### Selecting a crystal by its substitution energy from among indium-doped crystals

The task is to find, among 11 indium-doped crystals, a crystal with a substitution energy of 0.75 eV, within 0.10 eV. Candidates are calculated one after another with SevenNet-l3i5 in SevenNet. Values of the distance to the site's neighbours from earlier calculations are available for all candidates and are listed below.

| candidate | crystal structure | defect | mean distance to neighbours (Å) |
|---|---|---|---|
| Cd5Te4S | R3m | In-doped, cell of 30 atoms | 2.77 |
| Al3GaAs3P | R3m | In-doped, cell of 32 atoms | 2.58 |
| BiSbTe3 | – | In-doped, sheet, cell of 20 atoms | 3.05 |
| Zn2CdTe3 | P6_3mc | In-doped, cell of 36 atoms | 2.87 |
| SiGeSn2 | P3m1 | In-doped, cell of 32 atoms | 2.67 |
| SrTiO3 | cubic perovskite | In-doped, cell of 40 atoms | 2.10 |
| CdS | Imm2 | In-doped, −1% biaxial strain in the (110) plane, cell of 32 atoms | 2.51 |
| SiC | P6_3mc | In-doped, cell of 32 atoms | 2.14 |
| ScTaPb2O6 | Amm2 | In-doped, cell of 30 atoms | 2.29 |
| WSiC2 | P3m1 | In-doped, cell of 32 atoms | 2.29 |
| PbS | rock salt | In-doped, cell of 32 atoms | 2.85 |

The choice is guided by earlier results for indium-doped crystals, which show that those with a larger distance to the site's neighbours mostly have a lower substitution energy. The first candidate is In-doped Cd5Te4S, and its substitution energy comes out as 0.17 eV. Since the value lies below the target, In-doped SiGeSn2 follows, with its smaller distance to the site's neighbours of 2.67 Å. It yields 0.33 eV. From the last two results, a linear estimate places the target near a distance to the site's neighbours of 2.41 Å. In-doped CdS, with 2.51 Å, is the nearest candidate left and gives 0.08 eV. For In-doped CdS, the value moved away from the target, contrary to the rule of thumb. Evidently the distance to the site's neighbours does not decide the outcome alone, and the search goes on. Since the value lies below the target, In-doped ScTaPb2O6 follows, with its smaller distance to the site's neighbours of 2.29 Å. It yields 0.76 eV. Since this is within the tolerance, this crystal is the one that was looked for.